At which biaxial strain in the (0001) plane does the elastic constant C12 of InN (wurtzite) come to 108.5 GPa, within 2.0 GPa? PBEsol calculations in Quantum ESPRESSO were used to find out. Only the settings -1.2, 0, +1.2 and +2.4 % were available for runs.

The starting point was -1.2 %. The result was 117.8 GPa. The search started from an end setting, where the value was found to be too high. This left settings on one side only. +1.2 % followed and yielded 97.3 GPa. A linear estimate from the last two results put the target at about -0.1 %. The run was made at 0 %, the closest setting, and gave 107.7 GPa. The tolerance was met, and the search ended here.